Search among 9 crystals that contain hafnium for a band gap of 2.328 eV, within 0.100 eV. Method: PBEsol in VASP, one candidate per run. The table lists the mean atomic mass of each candidate, known beforehand.

| candidate | structure | mean atomic mass (u) |
|---|---|---|
| Hf4PdPt3Ge4 | P-43m | 141.34 |
| Ba4Zr3HfO12 | Im-3m | 59.67 |
| HfV2 | cubic Laves | 93.46 |
| ZrHf2W2N5 | Imm2 | 88.59 |
| ZrHfSiN | R3m | 77.95 |
| SrHfO2 | R3m | 74.53 |
| HfAl2O5 | Cmcm | 39.06 |
| HfTiTa2O8 | C222 | 59.69 |
| Hf2NiPtSi4 | Pm | 90.39 |

The choice relies on earlier results for crystals that contain hafnium: where the mean atomic mass is higher, the band gap is mostly smaller.

The search begins with HfAl2O5, which gives 4.999 eV. A candidate with a higher mean atomic mass should bring the value down. The next one is ZrHfSiN, whose mean atomic mass is 77.95 u, and it gives 0.000 eV. Linear estimate: target at mean atomic mass ≈ 59.84 u. The closest remaining candidate, HfTiTa2O8 at 59.69 u, gives 0.000 eV. That is too low. Next comes a crystal with a lower mean atomic mass: Ba4Zr3HfO12, at 59.67 u. It gives 3.186 eV. No remaining candidate has a mean atomic mass between 59.67 u and 59.69 u, the range implied by the results so far and by the search rule. The search therefore ends without a match. Closest value: 3.186 eV, for Ba4Zr3HfO12.